The aim of this search is the biaxial strain in the (0001) plane that brings the density of Li2TaAsO6 (R3) to 6.02 g/cm³ within 0.02 g/cm³. All runs use PET-OMat-S in UPET. My runs are restricted to -1.2, 0, +1.2 and +2.4 %.

At 0 % I get 6.17 g/cm³.

The value so far was too high. Since stretching a crystal usually lowers its density, I moved to +1.2 %, on the side this points to, and obtained 6.07 g/cm³.

I kept going in the same direction, to +2.4 %, since the last step was not large enough. This gave 5.98 g/cm³.

The search stops here without success. Between the neighbouring settings +1.2 % and +2.4 %, the result passes the target of 6.02 g/cm³, but neither of them comes within the tolerance. Of the two, +2.4 % is closer, giving 5.98 g/cm³. Linear interpolation between their results puts the target at about +1.9 %.